# On the pressure required for a given volume per atom of Ga2In4As5P (P3m1)

Calculations with MACE-MPA-0, performed in MACE 0.3.16, are used to determine the pressure at which Ga2In4As5P (P3m1) attains a volume per atom of 25.70 Å³, to within 0.10 Å³. The set of settings at which calculations were possible is limited to 0, 1.5, 3 and 4.5 GPa.

At 0 GPa, the initial run yields 27.21 Å³. The search has so far produced a value that is too high. As pressure lowers the volume per atom, the next run is made at 1.5 GPa, which returns 26.53 Å³. The last two results, joined by a straight line, indicate a setting of about 3.3 GPa. The next run uses the closest available value, 3 GPa, and gives 25.94 Å³. The value approached the target without reaching it, so the setting is taken further, to 4.5 GPa, where the result is 25.40 Å³. No setting satisfies the requirement. The target, 25.70 Å³, falls between the results obtained with the neighbouring settings 3 GPa and 4.5 GPa, and neither is within the tolerance. Setting 3 GPa comes nearest, with 25.94 Å³. Interpolating linearly between the two gives approximately 3.7 GPa.